Choosing the biaxial strain in the (11-20) plane for a target volume per atom in Mn3Co2O5 (R-3m)

This section looks for the biaxial strain in the (11-20) plane that brings the volume per atom of Mn3Co2O5 (R-3m) to 10.656 Å³ within 0.010 Å³. Each run is a CHGNet 0.3.0 calculation in the chgnet package. The settings we are able to run are -2.25, -1.5, -0.75 and 0 %, and no others.

Our starting point is 0 %, with a result of 10.719 Å³. It helps to remember that stretching a crystal usually gives it more volume. Our value is too high, so −0.75 % is the next setting on the right side, and it gives 10.662 Å³. That is close enough to 10.656 Å³, and the search ends after two runs.